Target: effective electron mass of 0.088 mₑ, within 0.005 mₑ, among 9 crystals that contain selenium. Method WC, program Quantum ESPRESSO 7.5, one candidate per run. The crystal structures had been relaxed beforehand with PBEsol. The table below lists the band gap for each candidate, as obtained in earlier calculations.

\begin{tabular}{lrr}
\hline
candidate & structure & band gap (eV) \\
\hline
HgPb4SeS4 & Cm & 0.42 \\
LiGeBSe4 & I-4 & 1.74 \\
NaGaSe2 & I-42d & 1.68 \\
Cd5HgSe3S3 & Cm & 0.36 \\
Zn4TeSe2S & Pm & 0.73 \\
NaGa2AgSe4 & I-4 & 0.86 \\
MgZnSe2 & R3m & 1.53 \\
ZnCd2SeS2 & P3m1 & 0.54 \\
K2Ag2TeSe & P4mm & 0.52 \\
\hline
\end{tabular}

Among crystals that contain selenium, earlier results indicate that a larger band gap mostly goes with a larger effective electron mass. The choice of candidates was guided by this.

Starting with MgZnSe2, an effective electron mass of 0.127 mₑ is obtained. To bring the value down, Zn4TeSe2S is calculated (band gap 0.73 eV, smaller): 0.113 mₑ. The value exceeds the target. A smaller band gap is chosen, that of ZnCd2SeS2 (0.54 eV), giving 0.089 mₑ. The crystal sought is therefore this one. No further candidates were examined.